This entry determines the biaxial strain in the (100) plane at which Hf3TiN4 (Cmmm) attains a volume per atom of 10.948 Å³, within a tolerance of 0.030 Å³. The calculations use MACE-MPA-0 and were run in MACE. The available settings are restricted to -2, -1, 0, +1 and +2 %, and no intermediate values can be computed.

Starting at 0 %, one obtains 11.223 Å³.

The value obtained so far is too high. Since stretching a crystal usually gives it more volume, the next run is made at -1 %, which gives 11.094 Å³.

A straight line through the last two runs reaches the target at about -2.1 %. The nearest available setting is -2 %, which gives 10.965 Å³.

This result agrees with the target of 10.948 Å³ within the tolerance, and the search ends after three runs.